# Searching crystals of space group P4/mmm for a wanted effective electron mass

We are looking for a crystal among 10 crystals of space group P4/mmm whose effective electron mass is 0.57 mₑ to within 0.02 mₑ. The effective electron mass is calculated for one candidate after another, using r2SCAN in VASP.

We begin with what earlier calculations tell us: the band gap of every candidate, shown in the table below.

| candidate | band gap (eV) |
|---|---|
| KMg4As2P | 1.541 |
| Mg2ZrHfO6 | 1.376 |
| KN3 | 4.051 |
| La2YAlO6 | 2.283 |
| CsSnIBr2 | 0.471 |
| BaTaNO2 | 0.715 |
| La2MgSiO6 | 3.668 |
| Sr2ZrHfO6 | 4.015 |
| LaLuAl2O6 | 3.737 |
| Ca2ZrHfO6 | 4.022 |

A useful guide here comes from earlier results for crystals of space group P4/mmm. In these, a larger band gap is mostly found together with a larger effective electron mass, and we chose candidates accordingly. Our first choice is KN3, with a calculated effective electron mass of 0.71 mₑ. We need to bring the value down, so the next crystal should have a smaller band gap. We pick La2MgSiO6 (3.668 eV) and get 0.57 mₑ. So this is the crystal that was sought, and the search ends at this point.